The task is to find, among 10 crystals of space group P3_121, a crystal whose band gap is 1.912 eV within 0.200 eV. Each candidate is computed in turn with PBEsol in the unnamed code. Earlier calculations give the following values of mean nearest-neighbour distance for the candidates.

| candidate | mean nearest-neighbour distance (Å) |
|---|---|
| SiO2 | 1.62 |
| Te | 2.91 |
| S | 2.07 |
| Se | 2.44 |
| GaPO4 | 1.59 |
| SnO2 | 1.95 |
| GeSe2 | 2.39 |
| CdS | 2.54 |
| GeO2 | 1.75 |
| TiO2 | 1.81 |

Among crystals of space group P3_121, earlier results show that the band gap is mostly smaller where the mean nearest-neighbour distance is larger. This rule guides the search. We begin with GaPO4 and obtain 4.571 eV. To bring the result down, the search picks a crystal with a larger mean nearest-neighbour distance: S (2.07 Å). It gives 1.867 eV. That result matches the target of 1.912 eV, and the search stops after two runs.